The question addressed here is at which biaxial strain in the (100) plane the density of Ba2HfTiO6 (P4/mmm) equals 7.220 g/cm³ to within 0.010 g/cm³. Calculations with r2SCAN+rVV10 in the unnamed plane-wave code are used to answer it. The available runs are restricted to the settings 0, +0.75, +1.5 and +2.25 %.

A first calculation at 0 % gives 7.303 g/cm³.

The last value was too high. Because stretching a crystal usually lowers its density, the search continued at +1.5 %, where the value is 7.149 g/cm³.

The last two results, joined by a straight line, reach the target at roughly +0.81 %. At +0.75 %, the nearest available setting, the result is 7.226 g/cm³.

This meets the target within the tolerance, and the search is concluded.